This page records a search for the pressure that gives ScCuS2 (P3m1) a volume per atom of 17.71 Å³, within 0.06 Å³. All runs were made with PBE in Quantum ESPRESSO 7.5. Runs may be carried out at 0, 1.5, 3 and 6 GPa, and at no other settings.

The search is started at 0 GPa, where 18.34 Å³ results.

Because pressure lowers the volume per atom, a value that is too high indicates on which side the next setting should lie. The setting 3 GPa was taken and yielded 17.74 Å³.

With this, the target of 17.71 Å³ is met within the tolerance, and the search is ended.